Finding the strain along [001] under uniaxial stress that gives NiRuMo6 (Pm-3) a set density

The task was to find the strain along [001] under uniaxial stress that brought the density of NiRuMo6 (Pm-3) to 10.269 g/cm³, within 0.010 g/cm³. Calculations were done with PET-OMat-S in UPET. Runs were possible only at -4.5, -3, -1.5 and 0 %.

Starting at 0 %, we obtained 10.210 g/cm³. The result so far was too low. It is known that stretching a crystal usually lowers its density, so -3 % was chosen next and gave 10.337 g/cm³. From a straight line through the last two points, the target lay at about -1.4 %. The run at -1.5 %, the nearest setting, gave 10.269 g/cm³. This was within the tolerance, and the search ended after three runs.

For reference, the table gives every run in the order it was made.

| strain (%) | density (g/cm³) |
|---|---|
| 0 | 10.210 |
| -3 | 10.337 |
| -1.5 | 10.269 |